We ask at which strain along [001] under uniaxial stress the density of Ni3PdSi4 (Pm) reaches 6.57 g/cm³, within 0.01 g/cm³, and answer with PBEsol calculations in the unnamed plane-wave code. Runs are available at -1.2, 0, +1.2 and +2.4 % and at no other setting.

The first run, at 0 %, gives 6.55 g/cm³. It is known that stretching a crystal usually lowers its density. As the present result is too low, the search continues with −1.2 % and finds 6.57 g/cm³. The result lies within the tolerance, which ends the search after two runs.